## Worked example: the strain along [0001] under uniaxial stress at which Al2GaAs2P (P3m1) reaches a given transverse strain

At what strain along [0001] under uniaxial stress does the transverse strain of Al2GaAs2P (P3m1) reach 0.16 %, to within 0.03 %? We answer this with calculations using PET-MAD-S 1.6 in UPET 0.3.1. Only the settings -1.5, -0.75, +0.75 and +1.5 % can be computed. Intermediate values are not available.

A first calculation at +1.5 % yields −0.27 %.

As the current value is too low and a crystal that is stretched in one direction usually shrinks across it, the search moves to −0.75 %. This gives 0.15 %. That result is close enough to the target of 0.16 %, and the search ends after two runs.